Our target is a band gap of 6.388 eV for ScBO3 (R-3c), within 0.007 eV, and the setting to vary is the pressure. Each run is an HSE06 calculation in VASP. Before any of these values were calculated, the structures were relaxed using PBEsol. The calculations can only be run at a fixed set of settings, however: 0, 1.5, 3 and 4.5 GPa.

A first calculation at 0 GPa comes out at 6.375 eV. The search began at an extreme setting, and the result came out too low. That leaves settings on one side only. Trying 1.5 GPa next gives 6.409 eV. Neither 0 GPa nor 1.5 GPa will do, although the target of 6.388 eV sits between their results. These are neighbouring settings, so nothing in between is available. The best that can be offered is 0 GPa, at 6.375 eV, while a linear estimate places the ideal setting near 0.6 GPa.